To find the biaxial strain in the (110) plane at which GaAs (zinc blende) has a band gap of 0.963 eV (within 0.020 eV), calculations were run with HSE06 using VASP. Structural relaxation was done beforehand with r2SCAN, and the values here were calculated on those structures. The settings covered by the runs are -1, 0, +1 and +2 %. No other settings can be checked with this data.

Starting at 0 %, the calculation gives 1.391 eV.

That is too high, but one result alone does not tell which way to move. So the next run is at +2 %, which gives 0.976 eV.

That lies close enough to the target of 0.963 eV, so no further runs are needed.